Using PBEsol in SIESTA 5.4.2, I searched for the thickness of a film with (11-20) faces that brings the work function of TiW2CN2 (P-6m2) to 3.918 eV, within 0.010 eV. Runs can be done at 4.3, 5.7, 7.2 and 8.6 Å and at no other setting.

At 7.2 Å, the first run gave 4.133 eV. The value is too high, and one run alone does not show the direction. A second run at 4.3 Å gave 3.925 eV. Since this lies within the tolerance, no further runs were needed. The search took two runs in total.